**The share of Li replaced by Na at which LiCuCl2 (P3m1) reaches a target density**

We search for the share of Li replaced by Na that sets the density of LiCuCl2 (P3m1) to 2.856 g/cm³ within 0.010 g/cm³. Each run uses PBE+U in VASP. Calculations are available only at 0, 33.3, 66.7 and 100 %.

At 66.7 %, the first calculation yields 2.723 g/cm³. This is below the target. We probe a second setting, 100 %, to find the trend. The result is 2.650 g/cm³. A linear estimate places the target near 6 %. The closest available setting is 0 %. The run gives 2.849 g/cm³. The result 2.849 g/cm³ at 0 % lies within the tolerance. The search ends after three runs.